For GeTe (R3m), we search for the biaxial strain in the (0001) plane that gives a mean nearest-neighbour distance of 2.8535 Å, within 0.0020 Å, using PBE as implemented in GPAW. We compute this quantity only at 0, +0.75, +1.5 and +2.25 %.

A first calculation at 0 % gives 2.8493 Å.

The value so far is too low. Since stretching a crystal usually moves its atoms apart, the next run uses +0.75 %, which gives 2.8603 Å. The neighbouring settings 0 % and +0.75 % bracket the target of 2.8535 Å, yet both results lie outside the tolerance. Setting 0 % comes closest at 2.8493 Å. Linear interpolation between the two places the target near +0.29 %.